### Search over biaxial strain in the (0001) plane for a wanted density of YScAlN3 (P3m1)

For YScAlN3 (P3m1), the biaxial strain in the (0001) plane was sought at which the density equals 4.758 g/cm³, within 0.007 g/cm³. The answer was obtained from PBE calculations in Quantum ESPRESSO 7.5. Only 0, +0.5, +1 and +1.5 % are available as settings for these runs.

The first run, at 0 %, gave 4.858 g/cm³. The run so far gave a value that is too high, and stretching a crystal usually lowers its density. This points towards +1 %, which was run next and gave 4.782 g/cm³.

A straight line through the last two runs reaches the target at about +1.32 %. The nearest available setting, +1.5 %, was run next and gave 4.745 g/cm³. No setting was found that meets the tolerance. The target of 4.758 g/cm³ lies between the results for the neighbouring settings +1 % and +1.5 %, but neither is close enough. The closest is +1.5 %, with 4.745 g/cm³. A straight line between the two results reaches the target at about +1.32 %.

A complete list of the runs is given below, in chronological order.

```
strain (%)  density (g/cm³)
0                     4.858
1                     4.782
1.5                   4.745
```